We look among 11 crystals that contain silicon for one with a maximum zone-centre phonon frequency without LO shift of 389.53 cm⁻¹, within 8.00 cm⁻¹. Each candidate is calculated separately with r2SCAN in GPAW 26.7.0. The mean nearest-neighbour distance of every candidate is already known from previous calculations. The values are collected here:

```
candidate     structure  mean nearest-neighbour distance (Å)
SiGe7              Amm2                                 2.43
Si7Sn             I-42m                                 2.39
TiSi             P4/nmm                                 2.70
TaSiC2            P-4m2                                 1.97
Si2Ge3Sn           Imm2                                 2.44
MgSiAs2            P3m1                                 2.38
CdSiAs2           I-42d                                 2.44
HfNiSi     half-Heusler                                 2.49
IrSi2          fluorite                                 2.46
Si7Ge             P-4m2                                 2.37
BaAlSi            P-6m2                                 2.86
```

In earlier work on crystals that contain silicon, crystals with a larger mean nearest-neighbour distance mostly had a lower maximum zone-centre phonon frequency without LO shift. We rely on this trend, within crystals that contain silicon, to pick the next candidate.

We start with Si7Ge and obtain 508.85 cm⁻¹.

The value exceeds the target. Next is IrSi2, with a larger mean nearest-neighbour distance, namely 2.46 Å. The calculation gives 310.24 cm⁻¹.

A straight line through the last two results puts the target at a mean nearest-neighbour distance of about 2.42 Å. Of the crystals left, SiGe7 comes nearest (2.43 Å), and it gives 394.64 cm⁻¹.

We have found the crystal we were looking for, after three runs.